Using GPAW 26.7.0 with LDA, the elastic constant C13 is calculated for one of 12 crystals of space group R-3m after another, until one comes within 4 GPa of 122 GPa.

Earlier calculations already give the mean nearest-neighbour distance for every candidate, as listed here.

<table>
<tr><th>candidate</th><th>mean nearest-neighbour distance (Å)</th></tr>
<tr><td>LiYTe2</td><td>2.97</td></tr>
<tr><td>LiYS2</td><td>2.66</td></tr>
<tr><td>KYS2</td><td>2.81</td></tr>
<tr><td>ScInN2</td><td>2.24</td></tr>
<tr><td>InCuO2</td><td>1.90</td></tr>
<tr><td>KYO2</td><td>2.38</td></tr>
<tr><td>ScAlN2</td><td>2.09</td></tr>
<tr><td>LiAlTe2</td><td>2.81</td></tr>
<tr><td>KLaO2</td><td>2.52</td></tr>
<tr><td>LiAlS2</td><td>2.44</td></tr>
<tr><td>LiAlSe2</td><td>2.58</td></tr>
<tr><td>SiGe</td><td>2.38</td></tr>
</table>

In earlier results for crystals of space group R-3m, the ones with a larger mean nearest-neighbour distance mostly had a lower elastic constant C13. This serves as a guide for the search.

1. Starting with LiAlTe2, the calculation gives 19 GPa.
2. That is below the target. Next comes InCuO2, with a smaller mean nearest-neighbour distance of 1.90 Å, and it gives 123 GPa.

That is close enough to 122 GPa, which makes this the crystal the search was after.